Calculations with PBEsol, run in VASP 6.6.1, are used here to find the biaxial strain in the (110) plane that brings the strain normal to the plane of TiN (rock salt) to -1.151 % within 0.100 %. Not every setting is open to calculation. Runs can be carried out at -2, -1, +1 and +2 % only.

A first calculation is made at +1 %. It returns -0.602 %. It is well established that a crystal that is stretched in a plane usually gets thinner across it. Given that the current value is too high, +2 % is the natural next choice, and it yields -1.164 %. That is within the tolerance, so the search ends after two runs.